At which biaxial strain in the (001) plane does the density of states near the Fermi level of Fe2Co (Fmmm) come to 0.750 states/eV per atom, within 0.005 states/eV per atom? We find out with PBEsol in VASP. We take the structures as relaxed with PBE. Only a fixed set of settings is available: -3, -2, -1 and 0 %.

The search starts at 0 %, with a result of 0.695 states/eV per atom. With the first run placed at the extreme end of the range and its result too low, the search could only move in one direction. -1 % was therefore tried next, giving 0.719 states/eV per atom. Fit a straight line to the last two points. It predicts the target at about -2.3 %. At -2 %, the nearest setting, we obtain 0.750 states/eV per atom. This lies within the tolerance of the target, so the search ends.